## A search over crystals that contain cobalt for a set volume per atom

Exercise: which of 16 crystals that contain cobalt has a volume per atom of 14.18 Å³, within 0.30 Å³? The volume per atom is calculated with PET-OMAD-S in UPET, one candidate at a time.

Each candidate comes with a known mean atomic mass, shown in the table.

| candidate | structure | mean atomic mass (u) |
|---|---|---|
| Co4Cu3PtO8 | R-3m | 47 |
| LiCoO2 | R-3m | 24 |
| CoNiMoSi3 | R3m | 50 |
| LaCo2B2 | I4/mmm | 56 |
| AlCoAg2 | P4/mmm | 75 |
| LuYCo6B4 | P6/mmm | 55 |
| Al3CoNiRu | P4mm | 50 |
| AlCoAg | I4mm | 65 |
| NaCo2AgO4 | C2/m | 39 |
| CoNiB2 | P2_1/m | 35 |
| MnCo2 | CdI2 type | 58 |
| Na3In2CoO6 | C2/m | 38 |
| Co3IrSi4 | R3 | 60 |
| TaCo2Ir | P4/mmm | 123 |
| InCo2Sb | C2/m | 89 |
| Al2CoRu | P4/mmm | 53 |

Among crystals that contain cobalt, a higher mean atomic mass mostly goes with a larger volume per atom. This is known from earlier results, and it guides our choice.

For CoNiMoSi3, the first candidate, we get 13.33 Å³.

Too low. We move to a higher mean atomic mass and choose MnCo2 (58 u). This gives 9.97 Å³.

For MnCo2 the value moved the wrong way. The rule of thumb fails here. The mean atomic mass alone does not decide the result. We continue. We are too low. A crystal with a higher mean atomic mass should help. InCo2Sb has 89 u and gives 15.99 Å³.

The last two results define a straight line. On it, the target falls at a mean atomic mass of about 80 u. AlCoAg2 comes closest, with 75 u, and gives 14.16 Å³.

This crystal is the one we were looking for.